The question is at which strain along [0001] under uniaxial stress the minimum direct gap of GaBO3 (R-3c) reaches 4.074 eV, within 0.010 eV. Calculations with PBEsol in VASP answer it. Runs could be performed at -1.6, -0.8, 0, +0.8 and +1.6 % and at no other settings.

At 0 %, the first run yields 4.160 eV. This is too high, and a single run does not show which way to go, so a second run is made at -0.8 %. It gives 4.210 eV. Drawn through the last two runs, a straight line meets the target at about +1.38 %. The next run is at +1.6 %, the nearest setting, and gives 4.045 eV. The target lies between the results at 0 % and +1.6 %, so the next run is at +0.8 %, between them. It gives 4.105 eV. Between the neighbouring settings +0.8 % and +1.6 % the value passes through the target of 4.074 eV, but neither result is within the tolerance. Of the two, +1.6 % comes closest, with 4.045 eV. Interpolating linearly, the target would be reached near +1.21 %.